I looked for a crystal among 11 crystals of space group Cm with a minimum direct gap of 3.133 eV, within 0.100 eV, calculating the minimum direct gap for one candidate at a time with PBE in the unnamed plane-wave code.

Each candidate's volume per atom was already available from earlier calculations. I list them here.

| candidate | volume per atom (Å³) |
|---|---|
| Sc2Al3BN6 | 10.914 |
| SiGe2Sn3C6 | 14.006 |
| MgSnBi2O6 | 14.460 |
| Sc3AlGa2N6 | 12.749 |
| AlGa2In3N6 | 13.588 |
| Y2TaPO8 | 11.842 |
| Y2TaAsO8 | 12.443 |
| Al3Ga3As4P2 | 22.642 |
| Cd2Pb3Te3Se2 | 38.881 |
| Bi2Sb2Te5Se | 34.732 |
| K2Na2H4SeS3 | 22.048 |

Among crystals of space group Cm, a larger volume per atom has mostly gone with a smaller minimum direct gap in earlier results, and I chose candidates accordingly.

Starting with K2Na2H4SeS3, I obtain 2.758 eV. The value is below the target. Moving to a smaller volume per atom, I calculated MgSnBi2O6, whose volume per atom is 14.460 Å³, and found 3.131 eV. The calculation for MgSnBi2O6 gives 3.131 eV, which meets the target of 3.133 eV.